A search over the biaxial strain in the (001) plane for a chosen mean nearest-neighbour distance of Zr5HfTi4Si6 (Amm2)

We determine, through calculations with PET-OMAD-S in UPET, the biaxial strain in the (001) plane at which the mean nearest-neighbour distance of Zr5HfTi4Si6 (Amm2) equals 2.6871 Å within 0.0006 Å. Only the settings 0, +1, +2 and +3 % were available for the calculations, and any answer must be drawn from them.

Starting at 0 %, the calculation returns 2.6797 Å.

The value so far was too low. Because stretching a crystal usually moves its atoms apart, the next run used +1 %, which gave 2.6870 Å.

The result falls within the tolerance, which ends the search after two runs.